**Step by step: reaching a chosen density in Mg2SeS (R-3m) by changing the biaxial strain in the (11-20) plane**

At which biaxial strain in the (11-20) plane does the density of Mg2SeS (R-3m) reach 3.65 g/cm³, within 0.01 g/cm³? We answer this with calculations using PBEsol in VASP. Runs are available at -2.4, -1.2, 0, +1.2 and +2.4 % and at no other settings.

Starting at 0 %, the calculation returns 3.53 g/cm³.

It helps to recall that stretching a crystal usually lowers its density. With the value too low, this points us toward -2.4 %, which gives 3.65 g/cm³.

We are now close enough to the target of 3.65 g/cm³, and the search is complete after two runs.